Calculations with LDA in GPAW 26.7.0 were used to determine the pressure at which the mean nearest-neighbour distance of Si2Ge2SnC (P3m1) reaches 2.199 Å, within 0.001 Å. No settings other than 0, 2, 4 and 8 GPa were considered in the calculations.

At 0 GPa, the first run yields 2.216 Å. The next run used 2 GPa, which gave 2.206 Å. This setting was chosen on the side indicated by physics, since pressure usually brings the atoms closer together and the preceding value was too high. The last two runs, joined by a straight line, place the target at about 3.4 GPa. At 4 GPa, the nearest setting available, 2.199 Å is obtained. The deviation from the target is within the tolerance. The search was therefore closed.